Which of the point defects in crystals that contain iodine meets a maximum gap near the Fermi level target

Of 16 point defects in crystals that contain iodine, which reaches a maximum gap near the Fermi level of 2.221 eV (tolerance 0.100 eV)? Each candidate is calculated in turn with PBEsol in GPAW. Distance to the site's neighbours of each candidate, from earlier calculations:

| candidate | crystal structure | defect | mean distance to neighbours (Å) |
|---|---|---|---|
| Rb2SI3Br3 | R3m | 25% Sr | 3.69 |
| NaI | rock salt | Te-doped, cell of 32 atoms | 3.20 |
| CsI | rock salt | Cl-doped, cell of 32 atoms | 3.62 |
| Rb2ICl | P4/mmm | Te-doped, cell of 32 atoms | 3.64 |
| Zn2PI | R3m | S-doped, cell of 28 atoms | 2.37 |
| BaI2 | P-62m | Se-doped, cell of 27 atoms | 3.23 |
| BaIF | P4/nmm | 12.5% S | 3.87 |
| CsICl2 | R-3m | S-doped, cell of 32 atoms | 2.29 |
| KI | Immm | S-doped, −2.25% biaxial strain in the (110) plane, cell of 32 atoms | 3.34 |
| KIF4 | I4/mcm | Se-doped, cell of 24 atoms | 1.92 |
| SrLi4Se2I2 | P4/mmm | Cl-doped, cell of 36 atoms | 3.12 |
| TlPbI3 | Cmcm | 16.7% Se | 2.91 |
| CdI2 | – | 12.5% S, sheet | 2.59 |
| KNaI2 | R-3m | Te-doped, cell of 28 atoms | 3.38 |
| Cu4I3Cl | P-42m | 8.33% S, −1% biaxial strain in the (001) plane | 2.18 |
| CsRbIBr | P4/mmm | Cl-doped, cell of 32 atoms | 3.57 |

The choice of candidate relies on earlier results for point defects in crystals that contain iodine, in which a larger distance to the site's neighbours mostly came with a larger maximum gap near the Fermi level.

1. First candidate: Cl-doped CsI, with a maximum gap near the Fermi level of 3.892 eV.
2. Since the value is above the target, CdI2 with 12.5% S follows, with its smaller distance to the site's neighbours of 2.59 Å. It gives 2.172 eV.

This crystal meets the target within tolerance, found after two runs. End of search.